The task: find among 12 crystals of three elements one whose minimum direct gap is 0.53 eV, within 0.10 eV. I worked through the candidates one at a time with PBE in Quantum ESPRESSO. All structures were first relaxed with PBEsol, and the calculations start from those. Here is the mean atomic mass of each candidate, known in advance:

```json
[
  {"candidate": "AlIn2P3", "structure": "I-4m2", "mean atomic mass (u)": 58.26},
  {"candidate": "Si3GeO8", "structure": "P3m1", "mean atomic mass (u)": 23.74},
  {"candidate": "ZrTiO4", "structure": "I4_1/a", "mean atomic mass (u)": 33.85},
  {"candidate": "Ba3Zr2O7", "structure": "I4/mmm", "mean atomic mass (u)": 58.87},
  {"candidate": "ZnCdSe2", "structure": "P3m1", "mean atomic mass (u)": 83.93},
  {"candidate": "AlB4N5", "structure": "R3m", "mean atomic mass (u)": 14.03},
  {"candidate": "HfTi3O8", "structure": "C222", "mean atomic mass (u)": 37.51},
  {"candidate": "LiTaO3", "structure": "Cmcm", "mean atomic mass (u)": 47.18},
  {"candidate": "ZnCd5S6", "structure": "R3", "mean atomic mass (u)": 68.32},
  {"candidate": "W3MoO12", "structure": "Amm2", "mean atomic mass (u)": 52.47},
  {"candidate": "Y7GaN8", "structure": "P-6m2", "mean atomic mass (u)": 50.26},
  {"candidate": "Al3BiAs2", "structure": "I-4m2", "mean atomic mass (u)": 73.30}
]
```

Earlier results offer a useful hint for crystals of three elements. Those with a higher mean atomic mass mostly have a smaller minimum direct gap, so I chose with that in mind.

The search opens with Y7GaN8, whose minimum direct gap turns out to be 1.11 eV. The value is too high, so the next candidate has a higher mean atomic mass: AlIn2P3, at 58.26 u, giving 1.33 eV. The result for AlIn2P3 moved away from the target, against the rule of thumb, so the mean atomic mass is not all that counts. I carried on with the search. Since the value is too high, I chose ZnCd5S6, with a mean atomic mass of 68.32 u, which is higher. The result is 1.29 eV. That is too high, so next comes a crystal with a higher mean atomic mass: Al3BiAs2, with 73.30 u. It gives 0.60 eV. This is the crystal I was looking for, and the search ends after four runs.